**Matching a required electronic permittivity among crystals of three elements**

One at a time, candidates from 9 crystals of three elements are calculated with PBEsol in VASP until one shows an electronic permittivity of 15.667, within 0.200. The band gap of every candidate is known from previous calculations and is collected in the following table.

\begin{tabular}{lrr}
\hline
candidate & structure & band gap (eV) \\
\hline
YScO3 & R32 & 4.4 \\
Ti3SnO8 & Immm & 1.7 \\
LiSbO3 & R-3 & 2.9 \\
CaTiO3 & R3c & 2.8 \\
Cs2RbI3 & I4/mmm & 3.8 \\
Rb3AgBr4 & Pm-3m & 1.4 \\
Ti2GeO6 & C222 & 3.7 \\
YAgSe2 & P3m1 & 1.5 \\
HfRhSb & half-Heusler & 1.2 \\
\hline
\end{tabular}

Since earlier results for crystals of three elements mostly pair a larger band gap with a lower electronic permittivity, the candidates are chosen accordingly.

The calculation for the first candidate, Cs2RbI3, yields 2.869.

To raise the value, a crystal with a smaller band gap is needed. HfRhSb, with 1.2 eV, gives 15.705.

It is thus the crystal that was looked for.